## A search of point defects in crystals that contain aluminium for a specified substitution energy

The task was to identify which of 9 point defects in crystals that contain aluminium has a substitution energy of 8.02 eV within 0.20 eV. The substitution energy was computed successively for individual candidates with PBEsol in Quantum ESPRESSO. Values of the change in volume per atom from earlier calculations are collected for all candidates in the following table.

| candidate | crystal structure | defect | change in volume (%) |
|---|---|---|---|
| Ti4Al2BC | P-3m1 | N-doped, cell of 32 atoms | −0.7 |
| Al3Ga3PN5 | P3m1 | Pb-doped, cell of 36 atoms | 3.8 |
| Al3GaO6 | R3 | Pb-doped, cell of 40 atoms | 3.5 |
| AlRu | CsCl type | Ni-doped, cell of 32 atoms | −0.6 |
| GaAlN2 | P-4m2 | C-doped, cell of 32 atoms | 1.0 |
| Al4CuRh | I422 | Li-doped, cell of 24 atoms | 0.3 |
| AlPt | P2_13 | Pb-doped, cell of 32 atoms | 2.5 |
| LaAl2Ru2B | P4/mmm | Co-doped, cell of 24 atoms | −1.2 |
| AlGaInP3 | Imm2 | Ge-doped, cell of 30 atoms | 0.8 |

The choice of candidates was guided by earlier results for point defects in crystals that contain aluminium, in which a larger change in volume per atom mostly goes with a higher substitution energy.

The calculation for C-doped GaAlN2, taken first, gives 4.42 eV. The value lies below the target. The next candidate, Pb-doped Al3GaO6, has a larger change in volume per atom of 3.5 % and gives 8.03 eV. This crystal thus satisfies the target of 8.02 eV within the tolerance and is the one sought.